# On the share of Sn replaced by Si at which Ti4PdPt3Sn4 (P-43m) attains a set lattice parameter a

At which share of Sn replaced by Si does the lattice parameter a of Ti4PdPt3Sn4 (P-43m) come to 5.86 Å, within 0.02 Å? Calculations with r2SCAN, run in VASP, are used to answer this. Only the settings 0, 25, 50, 75 and 100 % can be used for runs.

The search begins at 25 %, which gives 6.11 Å. The result exceeds the target. To learn the direction, a second run is made at 0 %. It gives 6.19 Å. Wrong direction. The next run is made at 50 %, on the opposite side, and gives 6.03 Å. The direction was right, the step too short. The next run, at 100 %, gives 5.86 Å. This is within the tolerance of the target, and the search ends.